# How the pressure controls the lattice parameter a of KBiO2 (R-3m)

The task is to find the pressure at which KBiO2 (R-3m) has a lattice parameter a of 3.493 Å, to within 0.004 Å, using calculations with PBEsol in the unnamed plane-wave code. Keep in mind that runs are available only at 0, 2.5, 5 and 7.5 GPa, so the answer has to be one of these values.

The first calculation, at 0 GPa, yields 3.575 Å. Since the value is too high and pressure usually shortens the lattice parameters, there is no need to test settings on the other side. The next run, at 2.5 GPa, produces 3.544 Å. Fitting a straight line through the last two runs, we expect the target at about 6.6 GPa, so the next run is at 7.5 GPa, the nearest possible setting. It gives 3.493 Å. The result is within the accepted tolerance, so we can stop.